At which biaxial strain in the (100) plane does the mean nearest-neighbour distance of YAl4GaN6 (Cm) come to 1.9448 Å, within 0.0009 Å? This is answered with calculations in MACE, using MACE-MPA-0. The only settings that can be computed are 0, +1.5, +3 and +4.5 %.

We begin with a run at +1.5 %. This gives 1.9378 Å. The last value was too low. It is known that stretching a crystal usually moves its atoms apart. We therefore try +3 %. With this setting the result is 1.9427 Å. The last step helped but did not go far enough. The next run, at +4.5 %, goes further. It gives 1.9474 Å. No available setting meets the target. The results for +3 % and +4.5 % lie on either side of 1.9448 Å. Both miss the tolerance. The closest is +3 %, which gives 1.9427 Å. Straight-line interpolation puts the target at about +3.7 %.